We searched for the strain along [110] under uniaxial stress that brings the volume per atom of ZrSO (P4/nmm) to 13.239 Å³ within 0.010 Å³, using PBEsol in VASP. The calculations are limited to -3, -2, -1 and 0 %.

At 0 %, the starting value is 13.438 Å³. With the value too high and given that stretching a crystal usually gives it more volume, the search continues at -2 %: 13.308 Å³. From a straight line through the last two runs, the estimate is -3.1 %. The run at -3 %, nearest to it, gives 13.244 Å³. The result is within tolerance, which ends the search after three runs.